## Which of the single layers that contain oxygen has the required in-plane Young's modulus

Which of 9 single layers that contain oxygen has an in-plane Young's modulus of 131 N/m, within 5 N/m? We calculated the in-plane Young's modulus for one candidate at a time with PET-OMAD-S in UPET 0.3.1.

From earlier calculations, the candidates have the following mean nearest-neighbour distances:

```
candidate	mean nearest-neighbour distance (Å)
PtO2	2.0261
WO2	2.0347
Au2SO4	1.6487
SnO2	2.1019
TiGeO3	1.9439
CuO	1.9208
MgTiO3	1.9082
HfO2	2.0888
Cu2SO4	1.5898
```

Among earlier results for single layers that contain oxygen, those with a larger mean nearest-neighbour distance mostly have a higher in-plane Young's modulus, which guides the choice here.

1. We began with TiGeO3, which gives 116 N/m.
2. Since the value falls short, we chose PtO2, with a larger mean nearest-neighbour distance of 2.0261 Å, and obtained 130 N/m.

This crystal matches the target of 131 N/m, and the search stops.